The target is a volume per atom of 24.114 Å³ for AlGa2As3 (P-4m2), within 0.050 Å³, and the setting to be found is the biaxial strain in the (110) plane. All runs use PBEsol in SIESTA 5.4.2. The available settings are limited to 0, +1.5, +3 and +4.5 %, and no runs are possible between or beyond them.

A first run at +3 % gives 23.823 Å³.
The value so far is too low. Since stretching a crystal usually gives it more volume, the next run moves to +4.5 %, which gives 24.141 Å³.
This meets the tolerance, and no further runs are needed.